Which of 8 films with (001) faces has an ionisation energy of 6.43 eV, within 0.10 eV? Candidates were calculated one at a time with PBE in SIESTA. The crystal structures had been relaxed with r2SCAN beforehand.

The table below lists the band gap of each candidate, taken from earlier calculations.

| candidate | crystal structure | film | band gap (eV) |
|---|---|---|---|
| BiS2(001) | C2/m | 4.4 Å | 1.51 |
| RbBSe3(001) | P2_1/c | 8.9 Å | 1.71 |
| ZrHfO4(001) | P-42_1m | 12.9 Å | 3.55 |
| HfTiO4(001) | C2/m | 19.6 Å | 3.15 |
| MoPbO4(001) | I4_1/a | 6.0 Å | 3.07 |
| NaBrO3(001) | P2_13 | 10.0 Å | 4.40 |
| ZrO2(001) | P2_1/c | 5.2 Å | 3.86 |
| ZrTiO4(001) | P2_1 | 15.4 Å | 2.60 |

The choice was guided by earlier results for films with (001) faces, in which a larger band gap mostly went with a higher ionisation energy. The first candidate was ZrHfO4(001), with an ionisation energy of 5.39 eV. The result was too low. Next came NaBrO3(001), with a larger band gap of 4.40 eV, which gave 6.50 eV. That result was within the tolerance, and the search among the crystals ended with this one.